Which of 13 crystals of four elements has an effective electron mass of 0.882 mₑ, within 0.050 mₑ? The effective electron mass is calculated for one candidate at a time, with HISS in the unnamed code. The crystal structures were relaxed beforehand with HSE06. The minimum direct gap of each candidate is known from earlier calculations. The table below lists them.

```
candidate	structure	minimum direct gap (eV)
Zn2GaNO2	Cmc2_1	3.4
Al2Ga3SbP4	R3m	1.1
Mg2CdHgTe4	P3m1	1.6
GaAg2BS4	I-4	3.5
BeAg2SnS4	I-4	2.7
Y2ZnNiO6	R-3	3.7
La2SeNF	C2/m	3.6
Ag2GeTeS2	Imm2	1.4
Cd2SiSnP4	I-4	2.4
La2MgHfO6	R-3	7.2
ZnAlPS	R3m	3.6
AlAgHg2S4	I-42m	2.0
Cd3Hg2SeS4	I-4m2	1.4
```

Guide for this search: among crystals of four elements, those with a larger minimum direct gap mostly have a larger effective electron mass. This comes from earlier results.

1. The search starts with Ag2GeTeS2, which gives 0.167 mₑ.
2. The result is below the target. La2SeNF has a larger minimum direct gap (3.6 eV) and is tried next. It gives 0.861 mₑ.

La2SeNF meets the target with 0.861 mₑ. The search took two runs.